Calculations with r2SCAN in VASP are used to find the thickness of a film with (001) faces at which CdO (rock salt) has a band gap of 0.15 eV, to within 0.01 eV. No settings other than 4.7, 9.4, 14.1 and 18.8 Å were considered in the runs.

At 9.4 Å, the first run yields 0.25 eV. As the result is too high and its dependence on the setting is not yet known, 18.8 Å is tried as a second point. It yields 0.15 eV. This result lies within the tolerance, so no further runs are made.